The biaxial strain in the (0001) plane required for a target mean nearest-neighbour distance in Al3CoNi (R3m)

The aim was to find the biaxial strain in the (0001) plane for which the mean nearest-neighbour distance of Al3CoNi (R3m) equals 2.479 Å within 0.001 Å. All runs used EAM in LAMMPS. Calculations are available only at the following settings: -3, -2, -1 and 0 %.

We began at -2 %, which yields 2.477 Å.

It is known that stretching a crystal usually moves its atoms apart. As the value so far was too low, the search moved to -1 %, where the result was 2.483 Å.

Between the neighbouring settings -2 % and -1 %, the computed values enclose the target of 2.479 Å, yet both lie outside the tolerance. The best available result is therefore that of -2 %, 2.477 Å. On linear interpolation, the target would be reached at approximately -1.7 %.